**Finding a target mean nearest-neighbour distance for ReW2MoSe8 (P3m1) by varying the biaxial strain in the (10-10) plane**

We want to find the biaxial strain in the (10-10) plane at which ReW2MoSe8 (P3m1) has a mean nearest-neighbour distance of 2.5248 Å, allowing 0.0007 Å either way. Each run is a calculation with PBE+D3(BJ) in GPAW. Runs are available at -2.25, -1.5, -0.75 and 0 % and at no other settings.

A first calculation at 0 % yields 2.5286 Å. The value so far is too high. We know that stretching a crystal usually moves its atoms apart, so the next setting to try is -1.5 %. It gives 2.5200 Å. A straight line through the last two runs reaches the target at about -0.66 %. The nearest available setting is -0.75 %, which gives 2.5244 Å. This lies within the tolerance, so we are done.

To close this part, the following table gathers all the runs in the order they were carried out.

| strain (%) | mean nearest-neighbour distance (Å) |
|---|---|
| 0 | 2.5286 |
| -1.5 | 2.5200 |
| -0.75 | 2.5244 |